**Finding the pressure that gives TlAs (CsCl type) a chosen shortest interatomic distance**

The task is to find the pressure that brings the shortest interatomic distance of TlAs (CsCl type) to 2.99 Å, within 0.01 Å. Each run is a PBE calculation in the unnamed code. Runs are available only at -2, -1, 0, 0.9, 2.1, 4.5, 9 and 15 GPa.

The search starts at 0 GPa, which gives 3.19 Å. So far the value is too high. We know that pressure usually brings the atoms closer together. The search therefore moves to 2.1 GPa. The result is 3.15 Å. A linear estimate from the last two runs points to about 10.50 GPa. The closest setting we can use is 9 GPa. The result there is 3.05 Å. Draw a straight line through the last two results. It meets the target near 13.14 GPa. We run the nearest setting, 15 GPa, and get 2.99 Å. The target was 2.99 Å. This result lies within the tolerance, so we stop after four runs.